This part of the data set looks for a crystal among 11 crystals that contain germanium whose transverse speed of sound is 4.2 km/s, to within 0.1 km/s. Candidates are calculated one after the other with MACE-MPA-0 in MACE 0.3.16. Earlier calculations supply the volume per atom of the candidates, and the table below gathers these values.

\begin{tabular}{lrr}
\hline
candidate & structure & volume per atom (Å³) \\
\hline
Li2In2SiGe3O12 & P1 & 12.42 \\
Mg2ZnGeO4 & P4/mmm & 10.96 \\
Si9Ge & I-4 & 20.70 \\
Zn4Si3GeO12 & R3 & 9.04 \\
Sr2TiGeO6 & Fm-3m & 11.76 \\
SiGe3O8 & P2/m & 9.29 \\
Zr2Ni2SiGe3 & Pm & 15.81 \\
Si5Ge4C & Imm2 & 19.21 \\
SiGe & P-6m2 & 21.84 \\
Mg4SiGeO8 & C2/m & 10.35 \\
BaSrGe2O6 & Fm-3m & 12.04 \\
\hline
\end{tabular}

For crystals that contain germanium, earlier results show that the volume per atom and the transverse speed of sound mostly move in opposite directions, with a larger volume per atom usually meaning a lower transverse speed of sound. This pattern guided which candidates were tried.

1. For Zr2Ni2SiGe3, the first crystal tried, the result is 2.5 km/s.
2. The value falls short, so Zn4Si3GeO12 is calculated next, as its volume per atom of 9.04 Å³ is smaller. This gives 4.5 km/s.
3. Drawing a straight line through the two most recent results places the target near a volume per atom of 10.06 Å³. The nearest remaining candidate is Mg4SiGeO8 (10.35 Å³), which yields 4.6 km/s.
4. The result for Mg4SiGeO8 moved away from the target, against the rule of thumb, which shows that the volume per atom is not all that matters. The search continues from here. Since the value lies above the target, the search moves to a larger volume per atom and takes BaSrGe2O6 (12.04 Å³), which yields 4.2 km/s.

This crystal is therefore the one the search was looking for, found after four runs.